# Target lattice parameter a of Tc (fcc): determination of the share of Tc replaced by Co

Target: a lattice parameter a of 3.524 Å for Tc (fcc), within 0.020 Å, set by share of Tc replaced by Co. Runs use MACE-MPA-0 in MACE 0.3.16. Calculations are available only at 0, 25, 50, 75 and 100 %.

First run: 75 %, with 3.589 Å. The value is too high. With only one run, the direction is unknown, so 50 % is tried next and gives 3.683 Å.

The last two runs, joined by a straight line, reach the target at about 92 %. The run at 100 %, the nearest setting, yields 3.520 Å. The result is within the tolerance, so the search stops here, after three runs.